# Mn3CoSi4 (R3): pressure required for a target lattice parameter a

At what pressure does the lattice parameter a of Mn3CoSi4 (R3) come to 6.26 Å, within 0.01 Å? This is settled by calculations with CHGNet 0.3.0 in the chgnet package. Calculations are available only at 0, 2, 4 and 8 GPa.

The initial run at 0 GPa yields 6.31 Å.
Since pressure usually shortens the lattice parameters and the present value is too high, 4 GPa is the natural next setting. It yields 6.26 Å.
The search thus ends after two runs, the target of 6.26 Å being met within the tolerance.